Calculations with PET-OMAD-S in UPET are used to identify which of 11 crystals of space group P-3m1 reaches a transverse speed of sound of 3.174 km/s, within 0.070 km/s. The candidates are treated one at a time. Previous calculations have established the mean nearest-neighbour distance of all the candidates, which are summarised in the table below.

```
candidate  mean nearest-neighbour distance (Å)
SrMg2As2                                2.7687
CaMg2As2                                2.7200
SrMg2Si2                                2.8067
Al2CuRu3                                2.5421
BaCd2P2                                 2.7555
Y3Mg2Tl                                 3.1855
BaGa2Au3                                2.7912
BaMg2As2                                2.8246
CsRb2I3                                 3.7866
Sn3Te2S                                 3.0145
KInBr2                                  3.2673
```

Among crystals of space group P-3m1, previous calculations indicate that a larger mean nearest-neighbour distance usually goes with a lower transverse speed of sound. This trend informs which candidate to examine next.

Calculated first, KInBr2 has a transverse speed of sound of 1.232 km/s.

Since the value is too low, the next candidate should have a smaller mean nearest-neighbour distance. Al2CuRu3, with 2.5421 Å, gives 3.148 km/s.

This crystal is therefore the one sought, and the search ends here.